# Searching films that contain fluorine for a given ionisation energy

We search 11 films that contain fluorine for an ionisation energy of 9.002 eV, within 0.100 eV, calculating one candidate after another with PBE in Quantum ESPRESSO 7.5.

We already have the band gap for all candidates from earlier calculations. Here they are.

```
candidate        crystal structure                     film  band gap (eV)
LuF3(10-10)                  P-3m1                   13.4 Å          7.010
CsRbGeF6(110)                F-43m                   12.7 Å          5.817
Cs2PdI2F4(100)                C2/m                   17.7 Å          1.056
Ca2HF3(010)                      –    8 Å, H at the surface          3.226
K2SiHF5(110)                     –   12 Å, H at the surface          4.738
Cs2HF(11-20)                  R-3m                    6.6 Å          2.262
NaBiF4(11-20)                 R-3m                    4.1 Å          4.379
RbF(001)                 rock salt                    5.7 Å          4.738
SrCa2H2F4(110)                   –   10 Å, H at the surface          4.509
SrCa2Br2F4(110)                  –  10 Å, Br at the surface          4.311
Ca2PbF6(10-10)               P-3m1                   13.9 Å          4.792
```

In earlier results for films that contain fluorine, the ionisation energy was mostly higher where the band gap was larger. This tells us which candidate to try next.

Starting with NaBiF4(11-20), we get 6.874 eV. The result falls short, so we pick LuF3(10-10), whose band gap is larger at 7.010 eV. We get 8.969 eV. This is the crystal we were after, found after two runs.